Screening crystals that contain platinum by Young's modulus

The target is a Young's modulus of 61.2 GPa, within 3.0 GPa, and the candidates are 12 crystals that contain platinum. Calculations with SevenNet-l3i5+D3(BJ) in SevenNet are run for one of them at a time. Earlier calculations give the volume per atom of each candidate, as listed below.

```
candidate      structure  volume per atom (Å³)
HfPtS4              P2/m                  19.4
PtSn2Se2S4          C2/m                  21.6
YPtSb       half-Heusler                  23.4
Hf3PtS8             P2/m                  20.7
Ti2NiPtGe2         P-4m2                  15.9
Hf2NiPtGe2         P-4m2                  17.8
Zr2NiPtGe2         P-4m2                  18.1
PtSnS4              P2/m                  20.0
PtSnSe2S2             Pm                  21.2
TiPtS4              P2/m                  18.2
TiPtSe2S2             Pm                  19.3
Pt2SnS6            P-31m                  19.7
```

We are guided by earlier results for crystals that contain platinum, in which those with a larger volume per atom mostly show a lower Young's modulus.

We start with PtSn2Se2S4, which gives 53.7 GPa. That is too low, so we turn to a crystal with a smaller volume per atom: PtSnSe2S2, whose volume per atom is 21.2 Å³. It gives 56.1 GPa. Too low. The next candidate, Hf3PtS8, has a smaller volume per atom of 20.7 Å³ and gives 61.0 GPa. The search is complete after three runs, since this crystal meets the requirement.